For W2Mo (Cmmm), we seek the thickness of a film with (010) faces at which the density of states near the Fermi level equals 0.972 states/eV per atom within 0.050 states/eV per atom, using PBE calculations in ABINIT. For reference, the available settings are 4.8, 9.5, 14.3 and 19.1 Å, and no others.

At 14.3 Å, the first calculation yields 0.878 states/eV per atom.

With the value too low and only one point so far, we add a run at 4.8 Å, which gives 1.925 states/eV per atom.

Since the runs at 4.8 Å and 14.3 Å bracket the target, we try 9.5 Å, which lies between them. The result is 0.998 states/eV per atom.

This lies within the tolerance, so the search ends after three runs.